We want the volume per atom of GaIn5Sb6 (P3m1) to be 32.1 Å³, within 0.2 Å³, and vary the pressure to get there. The calculations use PBEsol in GPAW 26.7.0. Only the following settings can be run: 0, 2, 4, 6 and 8 GPa.

We start at 0 GPa and obtain 33.3 Å³.

The value so far is too high. Since pressure lowers the volume per atom, the next setting should lie on the side that corrects this, so the next run uses 4 GPa. It gives 30.9 Å³.

Drawing a straight line through the last two points puts the target near 2.0 GPa. We run at 2 GPa, the closest setting, and get 32.0 Å³.

With this, the target 32.1 Å³ is met within the tolerance. The search is complete.